Among 12 crystals of space group P3m1 that contain phosphorus, we look for one whose density of states near the Fermi level comes to 0.27 states/eV per atom, with a tolerance of 0.03 states/eV per atom. We compute the density of states near the Fermi level candidate by candidate, using PBEsol in VASP.

Each candidate's volume per atom is known from earlier calculations. The values are as follows.

| candidate | volume per atom (Å³) |
|---|---|
| AlIn2SbP2 | 26.4 |
| Ga2SbP | 24.1 |
| MnCrBiP | 16.6 |
| Al2SbAsP2 | 24.0 |
| Ga3Sb2P | 25.7 |
| FeNiPBr | 14.3 |
| InB2SbP2 | 17.9 |
| In2PN | 20.1 |
| GaIn2BiP2 | 27.3 |
| AlInSbP | 26.9 |
| Ga4PN3 | 13.3 |
| AlSbPN | 18.9 |

Earlier results for crystals of space group P3m1 that contain phosphorus show that those with a larger volume per atom mostly have a lower density of states near the Fermi level. I use this to guide the choice.

The search opens with GaIn2BiP2, which gives 0.05 states/eV per atom.

This is below the target, so we pick a crystal with a smaller volume per atom next: Al2SbAsP2, with a volume per atom of 24.0 Å³. It gives 0.28 states/eV per atom.

The result falls within the tolerance, so this is the crystal the search is after.